Which of 8 crystals with the rock-salt structure has a maximum zone-centre phonon frequency without LO shift of 547.2 cm⁻¹, within 5.0 cm⁻¹? To answer this, we calculate the maximum zone-centre phonon frequency without LO shift with PBE+SOC in SIESTA, one candidate at a time.

Each candidate's mean atomic mass is known in advance. The values are as follows.

\begin{tabular}{lr}
\hline
candidate & mean atomic mass (u) \\
\hline
LiCl & 21.2 \\
CsF & 76.0 \\
CsCl & 84.2 \\
NaH & 12.0 \\
NaF & 21.0 \\
NaBr & 51.4 \\
KF & 29.0 \\
RbF & 52.2 \\
\hline
\end{tabular}

In earlier results for crystals with the rock-salt structure, the mean atomic mass and the maximum zone-centre phonon frequency without LO shift have mostly moved in opposite directions, so that a higher mean atomic mass usually means a lower maximum zone-centre phonon frequency without LO shift. We follow this pattern when choosing the next candidate.

First we calculate RbF and obtain 142.4 cm⁻¹. That is too low, so the next candidate should have a lower mean atomic mass: NaF, at 21.0 u. It gives 235.9 cm⁻¹. Below the target: a lower mean atomic mass is needed, and NaH, at 12.0 u, gives 544.1 cm⁻¹. That is close enough to 547.2 cm⁻¹, and the search ends with this crystal.